Which of the crystals of space group R-3m has the wanted minimum direct gap?

This search goes through 11 crystals of space group R-3m, calculating one minimum direct gap at a time with PBE+D3(BJ) in VASP, until one comes within 0.08 eV of 0.56 eV. The following table shows the known mean atomic mass of each candidate.

| candidate | mean atomic mass (u) |
|---|---|
| MgZnO2 | 30.42 |
| Sb2Te2Se | 115.54 |
| As2Te2Se | 96.80 |
| La2Se3 | 102.95 |
| HgPbI4 | 152.56 |
| Sc2Se3 | 65.37 |
| PbBi6S10 | 104.80 |
| LiLaBr4 | 77.58 |
| Y2Se3 | 82.95 |
| InAgO2 | 63.67 |
| Sc2Te3 | 94.54 |

The choice of candidate is guided by earlier results for crystals of space group R-3m, in which a higher mean atomic mass mostly came with a smaller minimum direct gap.

For InAgO2, the first candidate, the calculated minimum direct gap is 0.98 eV. The value lies above the target. We therefore choose a crystal with a higher mean atomic mass, namely LiLaBr4 (77.58 u), which gives 1.87 eV. Against the rule of thumb, LiLaBr4 took us further from the target. The mean atomic mass is clearly not the only factor, so the search continues. Since the result is above the target, we look for a higher mean atomic mass. Sb2Te2Se, at 115.54 u, gives 0.18 eV. From a linear estimate, a mean atomic mass of about 107.00 u should hit the target. Of the remaining crystals, PbBi6S10 is closest at 104.80 u, and its result is 0.56 eV. With a result this close to 0.56 eV, this crystal is the answer, found after four runs.